Matching a wanted volume per atom within crystals that contain phosphorus

Among 11 crystals that contain phosphorus, we seek one whose volume per atom equals 18.3 Å³ within 0.4 Å³, evaluating the candidates one after another with vdW-DF-C09 in SIESTA.

For each candidate, the mean atomic mass is already available, as shown in the following table.

| candidate | mean atomic mass (u) |
|---|---|
| AlIn2AsP2 (I-4m2) | 65.6 |
| YAl3P4 (Cm) | 36.7 |
| In4BP5 (Cm) | 62.5 |
| GaB3PN3 (Cm) | 21.9 |
| GaIn2As2P (Imm2) | 80.0 |
| Al7InAs3P5 (Cm) | 42.7 |
| BaNi2P2 (I4/mmm) | 63.3 |
| GaIn4P5 (I-4) | 68.4 |
| CuSi2P3 (Imm2) | 35.4 |
| YAl3P2N2 (Cm) | 32.5 |
| LaCo2P2 (I4/mmm) | 63.7 |

The choice of candidates was guided by earlier results for crystals that contain phosphorus, in which a higher mean atomic mass mostly came with a larger volume per atom. We begin with GaIn2As2P, which gives 25.9 Å³. The value exceeds the target, so the next candidate has a lower mean atomic mass. This is Al7InAs3P5, with 42.7 u, and it gives 22.4 Å³. With the result too high, the search moves to GaB3PN3, whose mean atomic mass of 21.9 u is lower, and obtains 11.1 Å³. A linear estimate from the last two results places the target near a mean atomic mass of 35.2 u, so we take CuSi2P3, the closest remaining candidate at 35.4 u, which yields 18.1 Å³. After four runs, CuSi2P3 gives 18.1 Å³, which meets the target of 18.3 Å³.